**Finding a wanted mean nearest-neighbour distance among crystals of two elements**

Among 11 crystals of two elements, one is sought whose mean nearest-neighbour distance equals 2.4299 Å within 0.0400 Å. Each candidate is calculated in turn with PBE+D3(BJ)+SOC in SIESTA. Before the search, the mean atomic mass of all candidates is known. The values are given below.

| candidate | structure | mean atomic mass (u) |
|---|---|---|
| InN | zinc blende | 64 |
| SrF2 | fluorite | 42 |
| CsI | rock salt | 130 |
| InAs | zinc blende | 95 |
| MgI2 | CdI2 type | 93 |
| BaF2 | fluorite | 58 |
| BeSe | zinc blende | 44 |
| GaN | zinc blende | 42 |
| BeTe | zinc blende | 68 |
| AlN | zinc blende | 20 |
| CaF2 | fluorite | 26 |

Earlier results for crystals of two elements indicate that the mean atomic mass and the mean nearest-neighbour distance mostly rise together. Candidates with a higher mean atomic mass are therefore expected to have a larger mean nearest-neighbour distance.

1. The search begins with InAs, and the calculation gives 2.6638 Å.
2. The result lies above the target, so the search turns to MgI2, whose mean atomic mass of 93 u is lower. Its calculated value is 2.9290 Å.
3. The result for MgI2 moved away from the target, against the rule of thumb, so the mean atomic mass is not the only factor that matters. The search continues. Since the result is above the target, a crystal with a lower mean atomic mass is chosen next. This is InN, whose mean atomic mass is 64 u, and its result is 2.1872 Å.
4. A straight line fitted to the previous two results reaches the target at a mean atomic mass of about 73 u. Of those not yet calculated, BeTe (68 u) comes nearest and yields 2.4301 Å.

The target is reached with BeTe, at 2.4301 Å. In total, four runs were needed.